**Finding the biaxial strain in the (001) plane that gives AlNi6Pd (P4/mmm) a target volume per atom**

At what biaxial strain in the (001) plane does AlNi6Pd (P4/mmm) reach a volume per atom of 11.11 Å³, to within 0.01 Å³? To find out, we run PBEsol calculations in Quantum ESPRESSO 7.5 at several settings. The set of settings that can be run is fixed to -1.6, -0.8, 0, +0.8 and +1.6 %.

The first run, at 0 %, gives 11.21 Å³. The result so far is too high. Since stretching a crystal usually gives it more volume, the next run moves to −0.8 %, which gives 11.15 Å³.

From the last two runs, a linear estimate lands at about −1.33 %. The closest setting we have is −1.6 %. There the value is 11.08 Å³. Neither −1.6 % nor −0.8 % gives a result within the tolerance, although the target 11.11 Å³ lies between them and no setting sits in between. We report −1.6 % as the closest, with 11.08 Å³. Drawing a straight line between the two results suggests the target would be reached near −1.26 %.

The runs described above are collected below in the order they were made.

| strain (%) | volume per atom (Å³) |
|---|---|
| 0 | 11.21 |
| −0.8 | 11.15 |
| −1.6 | 11.08 |